The aim is to find the biaxial strain in the (0001) plane at which the minimum direct gap of Mg2ZnO3 (P-3m1) reaches 3.87 eV, within 0.02 eV. Calculations with r2SCAN in the unnamed plane-wave code are used. Results can be obtained for -2.4, -1.2, 0, +1.2 and +2.4 %, but not for intermediate or other settings.

At 0 %, the first run yields 3.78 eV.

This is too low, and one run does not show which way to go. A second run at -2.4 % gives 3.95 eV.

A linear estimate from the last two runs gives about -1.3 %. The closest setting available is -1.2 %, which yields 3.87 eV.

This satisfies the target within tolerance, and the search ends.